A wanted maximum zone-centre phonon frequency without LO shift among crystals that contain tellurium

Among 9 crystals that contain tellurium, which one comes to a maximum zone-centre phonon frequency without LO shift of 337.73 cm⁻¹, within 6.00 cm⁻¹? To find out, PET-OMat-S+D3(BJ) calculations are run in UPET 0.3.1, one crystal at a time. The mean nearest-neighbour distance of each candidate is known from earlier calculations:

<table>
<tr><th>candidate</th><th>structure</th><th>mean nearest-neighbour distance (Å)</th></tr>
<tr><td>Sb2Te3</td><td>R-3m</td><td>3.033</td></tr>
<tr><td>Ga3InTe4</td><td>P3m1</td><td>2.634</td></tr>
<tr><td>BiSbTeSe2</td><td>R3m</td><td>2.907</td></tr>
<tr><td>Ga2TeSe</td><td>Cm</td><td>2.510</td></tr>
<tr><td>W3MoTe4Se4</td><td>Pmm2</td><td>2.596</td></tr>
<tr><td>Mg4Te2SeS</td><td>Pm</td><td>2.556</td></tr>
<tr><td>Cd4TeSe2S</td><td>Pm</td><td>2.619</td></tr>
<tr><td>In8TeSe6S</td><td>R3m</td><td>2.648</td></tr>
<tr><td>Te5Se</td><td>C2</td><td>2.795</td></tr>
</table>

To choose among the candidates, we use what earlier results show for crystals that contain tellurium: a larger mean nearest-neighbour distance mostly comes with a lower maximum zone-centre phonon frequency without LO shift.

1. The first candidate is Sb2Te3, with a maximum zone-centre phonon frequency without LO shift of 161.21 cm⁻¹.
2. The value falls short, so the next choice is Mg4Te2SeS, with a smaller mean nearest-neighbour distance of 2.556 Å. It comes out at 341.54 cm⁻¹.

So this crystal meets the target 337.73 cm⁻¹, and no further candidates need to be checked.